Screening crystals that contain cobalt for a target net spin moment per atom

Which of the 11 crystals that contain cobalt reaches a net spin moment per atom of 1.576 μB, within 0.070 μB? We answer this by calculating candidates one at a time with PBE in VASP. Earlier calculations already give the volume per atom for every candidate. These values are collected here.

| candidate | volume per atom (Å³) |
|---|---|
| Hf9Mn6In14Co (Fm-3m) | 20.0 |
| Sc3Co4Ge4 (Immm) | 15.0 |
| Co2Ru (antifluorite) | 14.2 |
| La2Mg17Co4 (I-42m) | 20.8 |
| Fe3CoNiPd (P4mm) | 12.4 |
| TlCoSb (Pna2_1) | 21.8 |
| Hf6Ga8Co8Pd7 (R3m) | 15.7 |
| MnInCo4 (P6_3mc) | 13.0 |
| FeCo7 (P4/mmm) | 11.0 |
| Co2PdPt (I4/mmm) | 13.4 |
| SrCo6Si6 (Ibam) | 13.0 |

Among crystals that contain cobalt, a larger volume per atom has mostly gone together with a smaller net spin moment per atom in earlier results. That trend helps decide which candidate to try next. A first run for Co2PdPt yields 1.127 μB. Too low. We therefore moved to a smaller volume per atom and took FeCo7, with 11.0 Å³. It yields 1.747 μB. From a linear estimate through the last two points, the target corresponds to a volume per atom near 11.7 Å³. The closest candidate left is Fe3CoNiPd, at 12.4 Å³, which yields 1.878 μB. The result for Fe3CoNiPd moved away from the target, against the rule of thumb, so the volume per atom is not all that counts. Since the value is too high, we picked MnInCo4, which has a larger volume per atom of 13.0 Å³. The result is 1.583 μB. With this value inside the tolerance, the search is complete and this crystal is the answer.